For NaAs3H2O9 (P-1) I looked for the biaxial strain in the (001) plane that gives a minimum direct gap of 2.80 eV, accepting a deviation of up to 0.01 eV. The calculations were done with PBEsol in VASP 6.6.1. The settings open to me are -1, -0.5, 0, +0.5 and +1 %. Nothing in between can be run.

Starting point: −1 %, with a result of 2.87 eV. The first run was at the end of the setting range, and its value was too high. With only one direction left, I moved to 0 %, which gave 2.80 eV. That meets the target within tolerance. I ended the search after two runs.